At which biaxial strain in the (001) plane does the mean nearest-neighbour distance of Hf5C2N3 (C2/m) reach 2.2304 Å, within 0.0030 Å? Calculations with PBE in VASP 6.6.1 answer this. Calculations can be run only at the settings -4.5, -3, -1.5 and 0 %, so the answer has to be taken from among these values.

The first run, at -4.5 %, gives 2.2074 Å. Here the value is too low, and stretching a crystal usually moves its atoms apart. This points to -3 % as the next setting, which yields 2.2312 Å. The result lies within the tolerance, and the search stops here. By interpolation between the runs, the setting for exactly 2.2304 Å is about -3.05 %.